## Finding a crystal with the required band gap among crystals that contain mercury

We seek, among 15 crystals that contain mercury, one with a band gap of 1.9 eV (tolerance 0.1 eV). Candidates are calculated one by one with HSE06 in VASP. From earlier calculations, the formation energies of the candidates are as follows.

| candidate | structure | formation energy (eV/atom) |
|---|---|---|
| Cd5HgSe2S4 | P3m1 | −0.6562 |
| KLiHgTe2 | I-4m2 | −0.8576 |
| CdHgC2N4 | R-3m | 0.2914 |
| Cd5HgSe6 | P31m | −0.6787 |
| GaAgHg2Se4 | I-42m | −0.4446 |
| GaHgSbTe | R3m | −0.2532 |
| Zn3HgS4 | P3m1 | −0.7342 |
| Cu2HgSnSe3S | Cm | −0.3921 |
| AlCdAgHgTe4 | I-4 | −0.4651 |
| GaHgSbS | R3m | −0.2976 |
| MgHgS2 | I-42d | −0.8779 |
| MgHgSe2 | I-42d | −0.8546 |
| Zn3HgSe4 | Cm | −0.7077 |
| AlAgHg2Te4 | I-42m | −0.3886 |
| Ag2HgSiTe3O | Cm | −0.4369 |

For crystals that contain mercury, earlier results show the band gap is mostly smaller where the formation energy is higher. That points the way.

1. We begin with GaHgSbTe, which gives 0.2 eV.
2. Below target, so the next candidate has a lower formation energy. This is MgHgS2, at −0.8779 eV/atom, giving 2.3 eV.
3. From the last two results, a straight line places the target at about −0.7589 eV/atom in formation energy. We take Zn3HgS4 (−0.7342 eV/atom) and obtain 1.9 eV.

That matches the target within the tolerance, and the search is complete after three runs.